### Matching a wanted surface energy within films that contain strontium: a computational search

Among 13 films that contain strontium, we look for a surface energy of 0.600 J/m², allowing 0.020 J/m². Candidates are calculated one after another with PBE in VASP. The table below lists the mean nearest-neighbour distance for every candidate, taken from earlier calculations.

| candidate | crystal structure | film | mean nearest-neighbour distance (Å) |
|---|---|---|---|
| SrAuSi3(100) | I4mm | 8.9 Å | 2.616 |
| SrCd2As2(0001) | P-3m1 | 14.7 Å | 2.813 |
| Sr2Si(010) | Pnma | 5.2 Å | 3.076 |
| Sr2ZrSnO6(100) | I4/m | 5.8 Å | 2.104 |
| SrSnSe2(11-20) | R-3m | 4.4 Å | 2.791 |
| SrHfO3(100) | I4/mcm | 5.8 Å | 2.095 |
| SrCa(110) | P4/mmm | 17.3 Å | 4.010 |
| SrCa2BiP(110) | P4/mmm | 9.2 Å | 2.928 |
| SrCu2Sb2(100) | P4/nmm | 4.6 Å | 2.701 |
| SrSnO3(100) | Pnma | 5.8 Å | 2.111 |
| SrCuO2(001) | Cmcm | 8.0 Å | 2.044 |
| SrAu2(11-20) | P6/mmm | 7.2 Å | 2.931 |
| Sr2MnO4(001) | I4/mmm | 18.8 Å | 2.108 |

Earlier results for films that contain strontium show that those with a larger mean nearest-neighbour distance mostly have a lower surface energy, which guides our choice among them.

SrSnO3(100) comes first, and its surface energy is 0.901 J/m².

The value is above the target. The next candidate should have a larger mean nearest-neighbour distance. SrCd2As2(0001) has 2.813 Å, and it gives 0.393 J/m².

Drawing a straight line through the latest two results gives a mean nearest-neighbour distance of about 2.527 Å. We calculate SrAuSi3(100) (2.616 Å) and obtain 0.681 J/m².

Fitting a straight line to the last two results gives a mean nearest-neighbour distance near 2.671 Å. Running SrCu2Sb2(100), at 2.701 Å, yields 0.521 J/m².

The search ends without a hit. Going by the results so far and the rule we followed, the mean nearest-neighbour distance of the wanted crystal should lie between 2.616 Å and 2.701 Å. None of the untried candidates meets this. For reference, the nearest result was 0.521 J/m², for SrCu2Sb2(100).